## Finding the share of V replaced by Nb at which HfV3O8 (Pmmm) reaches a set mean nearest-neighbour distance

This search looks for the share of V replaced by Nb at which the mean nearest-neighbour distance of HfV3O8 (Pmmm) equals 2.059 Å within 0.005 Å. Each run is a PET-OMat-S calculation in UPET. Runs are possible at 0, 33.3, 66.7 and 100 %, and at no settings outside this list.

At 0 %, the first calculation yields 1.956 Å. Because the first run, at the end of the range, gave a value that was too low, I could only move in one direction. I chose 66.7 % and obtained 2.044 Å. Still short of the target, I go further in the same direction, to 100 %, which gives 2.062 Å. This result is close enough to the target of 2.059 Å, and I end the search after three runs.